Screening crystals that contain zinc for a set value of volume per atom

Using r2SCAN in VASP 6.6.1, we calculate the volume per atom of 12 crystals that contain zinc one by one until one reaches 17.757 Å³ within 0.600 Å³.

The mean atomic mass is available for all candidates:

| candidate | structure | mean atomic mass (u) |
|---|---|---|
| KZn4As3 | P4/mmm | 65.67 |
| Zn2SiGeAs4 | Pc | 66.40 |
| Zn3AsP | Cmme | 60.41 |
| Zn4Hg2SeS5 | P3m1 | 75.16 |
| Zn3Se2S | Immm | 64.36 |
| ZnCdO2 | P4/mmm | 52.45 |
| Hf4ZnCdO10 | Amm2 | 65.73 |
| Mg3Zn3Cd2O8 | Cm | 38.87 |
| Mg5ZnCdSe7 | Imm2 | 60.87 |
| Zn3Cd3Te4SeS | P1 | 96.23 |
| LiMg2Zn | Heusler | 30.23 |
| Zn4Cd2SnPbTe8 | Pm | 114.57 |

The choice is guided by earlier results for crystals that contain zinc: there, a higher mean atomic mass mostly means a larger volume per atom.

1. We start with Zn4Hg2SeS5. Its volume per atom comes out as 22.087 Å³.
2. Since the value is too high, we pick Mg5ZnCdSe7, whose mean atomic mass is lower at 60.87 u. The result is 20.598 Å³.
3. A straight line through the last two results meets the target at a mean atomic mass of about 33.60 u, so we calculate LiMg2Zn, the nearest remaining at 30.23 u, and get 17.698 Å³.

This is the crystal that was looked for, and the search ends.